**Dependence of the product of resistivity and mean free path of Al3Ni2 (P-3m1) on strain along [0001] under uniaxial stress**

This section locates, by PBEsol calculations in VASP 6.6.1, the strain along [0001] under uniaxial stress for which the product of resistivity and mean free path of Al3Ni2 (P-3m1) equals 13.59 ×10⁻¹⁶ Ω m² within 0.02 ×10⁻¹⁶ Ω m². Calculations are available only at 0, +1, +2 and +3 %.

The first run, at 0 %, gives 13.09 ×10⁻¹⁶ Ω m². Starting from an extreme setting, the first run fell short of the target. With one side of the range excluded, +1 % was chosen next and gave 13.18 ×10⁻¹⁶ Ω m². The last step moved in the right direction but not far enough, so the next run is at +3 %, further on. It gives 13.58 ×10⁻¹⁶ Ω m². This value falls within the tolerance, and no further runs are needed.